Finding the biaxial strain in the (0001) plane at which AlInAs2 (R3m) reaches a target mean nearest-neighbour distance

The mean nearest-neighbour distance of AlInAs2 (R3m) depends on the biaxial strain in the (0001) plane. Using GFN1-xTB in tblite 0.8.0, we search for the setting that brings it to 2.4687 Å, within 0.0006 Å. Runs are available at -1.6, -0.8, 0 and +0.8 % and at no other settings.

The first run, at +0.8 %, gives 2.4814 Å. Because the current value is too high and stretching a crystal usually moves its atoms apart, the setting is moved accordingly. The run at −0.8 % gives 2.4732 Å. According to a straight line through the last two points, the target lies at roughly −1.68 %. At −1.6 %, the nearest available setting, the value is 2.4691 Å. Since this is within the tolerance, the search is complete.